**Biaxial strain in the (001) plane as a control on the density of TaNb2CN2 (Immm)**

Calculations with PBE in CP2K 2026.2 serve to locate the biaxial strain in the (001) plane at which TaNb2CN2 (Immm) reaches a density of 10.317 g/cm³, within 0.030 g/cm³. Only the settings -1.5, 0, +1.5 and +3 % were available for the runs.

The search begins at +1.5 %, with a result of 10.114 g/cm³.

It is known that stretching a crystal usually lowers its density. With the current value too low, this points to 0 %, and the result there is 10.303 g/cm³. With this value inside the tolerance, the search stops after two runs.